**Tuning the volume per atom of GaInSb2 (R3m) through the pressure**

At which pressure does the volume per atom of GaInSb2 (R3m) come to 31.538 Å³, within 0.200 Å³? Calculations with PBEsol in VASP answer this. Results are available for 0, 2, 4 and 8 GPa, and nowhere in between.

First, at 8 GPa: 27.797 Å³. So far the result is too low, and pressure lowers the volume per atom. This points to 4 GPa as the next setting. It gives 29.380 Å³. By a linear estimate from the last two runs, the target lies at about -1.5 GPa. Running at 0 GPa, the nearest available setting, gives 31.603 Å³. Since this lies within the tolerance of the target, no further runs are needed.